## A crystal with a chosen formation energy from among crystals of space group I4mm

We seek, among 12 crystals of space group I4mm, a crystal with a formation energy of −2.2141 eV/atom to within 0.0600 eV/atom. Each candidate is calculated in turn with PBEsol, using the unnamed code. The mean nearest-neighbour distance of each candidate is already known from earlier calculations and is listed in the following table.

| candidate | mean nearest-neighbour distance (Å) |
|---|---|
| TiVCd | 2.7118 |
| Sr2Mn2ZnBi3 | 2.9285 |
| ZrTiCu | 2.6992 |
| SrCaRuO4 | 2.0578 |
| BaCa3Sb2O | 2.7477 |
| SrZn3Ga | 2.6940 |
| LaNi2SiBi | 2.5099 |
| Ti2MoCN2 | 2.0854 |
| LaRuSi3 | 2.5040 |
| TiTaNbC3 | 2.1611 |
| Zr3HfSi4Se2S2 | 2.6204 |
| TiTaMo | 2.7109 |

Earlier results for crystals of space group I4mm show that those with a larger mean nearest-neighbour distance mostly have a higher formation energy as well, and this guides the choice among the candidates.

We begin with Zr3HfSi4Se2S2, for which the calculation gives −1.2260 eV/atom. Since the result exceeds the target, we turn to a smaller mean nearest-neighbour distance and take TiTaNbC3, with 2.1611 Å, which gives −0.7858 eV/atom. The result for TiTaNbC3 has moved away from the target, against the rule of thumb, so the mean nearest-neighbour distance cannot be all that counts. The search nevertheless goes on. Being too high, this points towards a smaller mean nearest-neighbour distance. The candidate SrCaRuO4, with a mean nearest-neighbour distance of 2.0578 Å, gives −2.1783 eV/atom. This meets the target −2.2141 eV/atom within the tolerance, and the search among the crystals concludes after three runs.